## A wanted minimum direct gap for ZnCdTe2 (P-4m2) by adjusting the pressure

The aim is the pressure at which ZnCdTe2 (P-4m2) has a minimum direct gap of 1.25 eV, to within 0.02 eV. Calculations use PBEsol in SIESTA. The available settings are 0, 1.5, 3 and 4.5 GPa. No other setting can be run.

The search begins at 0 GPa, with a result of 0.89 eV. Since the first run already used an end setting and fell short, the remaining candidates all lie on one side of it. Of these, 1.5 GPa was tried next and gave 1.03 eV. The last two runs, joined by a straight line, point to about 3.9 GPa. At 4.5 GPa, the nearest available setting, the result is 1.25 eV. This is within the tolerance. The search is complete after three runs.